The question was at which biaxial strain in the (010) plane the strain normal to the plane of Mg2Zn3O5 (Imm2) would be 3.56 %, with a tolerance of 0.30 %. It was answered by runs with rigid-ion Morse in LAMMPS 22 Jul 2025. Only the settings -3, -1.5, +1.5 and +3 % were open to calculation.

At -1.5 %, the starting point, the result was 1.60 %. It was known that a crystal that is stretched in a plane usually gets thinner across it. As the value was too low, -3 % was chosen next, and it gave 3.35 %. This met the tolerance, and the search stopped after two runs.